# Finding a crystal with a target elastic constant C13 among crystals that contain calcium

We look for an elastic constant C13 of 44.58 GPa, within 2.00 GPa, among 10 crystals that contain calcium, calculating one candidate at a time with WC in SIESTA.

From earlier calculations we already know the formation energy for each candidate:

| candidate | formation energy (eV/atom) |
|---|---|
| BaCa2PbS (P4/mmm) | -1.150 |
| BaCa2PbSe (P4/mmm) | -0.995 |
| CaCdPF (P4/nmm) | -1.911 |
| SrCaPBr (P4/mmm) | -1.605 |
| Ba2CaB2O6 (R-3m) | -3.035 |
| CaPbF4 (R-3m) | -3.370 |
| SrCaPCl (P4/mmm) | -1.734 |
| CaLiSb (P4/nmm) | -0.991 |
| SrCaPI (P4/mmm) | -1.364 |
| CaGaCuP2 (I-4m2) | -0.528 |

In earlier results for crystals that contain calcium, the elastic constant C13 mostly falls as the formation energy rises, so a higher formation energy points to a lower elastic constant C13. This guides our choice.

First comes SrCaPCl: 11.41 GPa.

That is too low, so the next crystal should have a lower formation energy: Ba2CaB2O6, with -3.035 eV/atom. It gives 57.75 GPa.

Too high. We pick a crystal with a higher formation energy, CaCdPF (-1.911 eV/atom), and get 44.25 GPa.

That is close enough to the target of 44.58 GPa, so this crystal is the answer.